A minimum direct gap of 1.193 eV, to within 0.080 eV, is sought among 15 crystals that contain phosphorus. One candidate at a time is calculated with PBE+D3 in CP2K 2026.2.

The table below lists the candidates together with their formation energy, as obtained in earlier calculations.

| candidate | structure | formation energy (eV/atom) |
|---|---|---|
| GaBPN | P3m1 | -0.475 |
| AlGaSbP | Pmm2 | -0.306 |
| BP | zinc blende | -0.506 |
| Al4Sb3P | R3m | -0.241 |
| Al4Sb2AsP | Pm | -0.343 |
| GaAlP2 | R3m | -0.587 |
| In6AsP5 | P3m1 | -0.275 |
| Al5Ga2As5P2 | R3m | -0.503 |
| Bi4PIO4 | C2/m | -0.715 |
| AlGaInP3 | P3m1 | -0.433 |
| P4S3O3 | C2 | -0.768 |
| Ga3AsP2 | P3m1 | -0.437 |
| AlIn3SbP3 | R3m | -0.255 |
| AlB5P6 | P-62m | 0.063 |
| Ga2BP3 | P3m1 | -0.258 |

Earlier results for crystals that contain phosphorus show that a higher formation energy mostly goes with a smaller minimum direct gap. This is used to guide the choice of candidates.

Starting with BP, the result is 3.452 eV. The value exceeds the target. Next, AlB5P6 is chosen for its higher formation energy (0.063 eV/atom), and 0.529 eV is obtained. The value falls short of the target. Next, Al4Sb3P is chosen for its lower formation energy (-0.241 eV/atom), and 0.266 eV is obtained. For Al4Sb3P, the rule of thumb fails, as the result departs from the target. Other factors besides the formation energy must play a part, and the search proceeds. As the value lies below the target, Ga3AsP2 is selected, having a lower formation energy of -0.437 eV/atom. It gives 0.962 eV. A straight line through the last two results puts the target at a formation energy of about -0.502 eV/atom. Of the remaining candidates, Al5Ga2As5P2 comes nearest (-0.503 eV/atom) and gives 1.220 eV. The crystal looked for is thus identified, its result matching the target of 1.193 eV.